A target surface energy for NbReSi4 (C2/m) and the thickness of a film with (100) faces that yields it

We vary the thickness of a film with (100) faces for NbReSi4 (C2/m). The goal is a surface energy of 1.804 J/m², within 0.003 J/m². The calculations use PET-OMat-S in UPET 0.3.1. Only a fixed set of settings is available. These are 4, 7.9, 11.9 and 15.9 Å.

The first run is at 15.9 Å. It gives 1.787 J/m². The first run used the setting at one end of the range, and its result was too low. Only settings on one side of it are left. The next run uses 11.9 Å. It gives 1.798 J/m². We moved toward the target but did not reach it. We continue to 7.9 Å. This gives 1.805 J/m². The tolerance is met. The search took three runs in total.